## Data for KZn2BCl2O3 (R32): mean nearest-neighbour distance against biaxial strain in the (0001) plane

Calculations with PBEsol in Quantum ESPRESSO 7.5 were used to determine the biaxial strain in the (0001) plane at which the mean nearest-neighbour distance of KZn2BCl2O3 (R32) reaches 1.884 Å, within 0.001 Å. No settings other than -1.6, -0.8, 0, +0.8 and +1.6 % were considered in the calculations.

First, a run at 0 % is performed, giving 1.893 Å. The next run used -1.6 %, which gave 1.884 Å. This setting was chosen on the side indicated by physics, since stretching a crystal usually moves its atoms apart and the preceding value was too high. The target 1.884 Å is thereby reached within the tolerance, and no further runs were made.